**Screening crystals that contain hafnium by minimum direct gap**

The question is which of 9 crystals that contain hafnium reaches a minimum direct gap of 3.475 eV, within 0.100 eV. I compute the candidates one by one with r2SCAN in GPAW. The geometries used here had been relaxed with PBEsol in advance.

For all candidates, the mean atomic mass is known in advance:

| candidate | structure | mean atomic mass (u) |
|---|---|---|
| MgHfB2O6 | R-3 | 32 |
| HfPbO3 | P4mm | 87 |
| Hf5GeN8 | F-43m | 77 |
| HfSiO4 | I4_1/amd | 45 |
| SrLiHfBiO6 | F-43m | 58 |
| Ba2SrHf3O9 | Cmmm | 69 |
| Ba2HfO4 | I4/mmm | 74 |
| CsCaHfNbO6 | F-43m | 54 |
| Li2HfMoO6 | R3 | 38 |

My choice was guided by earlier results for crystals that contain hafnium. In these, a higher mean atomic mass mostly comes with a smaller minimum direct gap.

SrLiHfBiO6 comes first, and its minimum direct gap is 2.370 eV. Too low, so next comes Li2HfMoO6 with a lower mean atomic mass of 38 u, giving 3.503 eV. This crystal meets the target of 3.475 eV, which ends the search.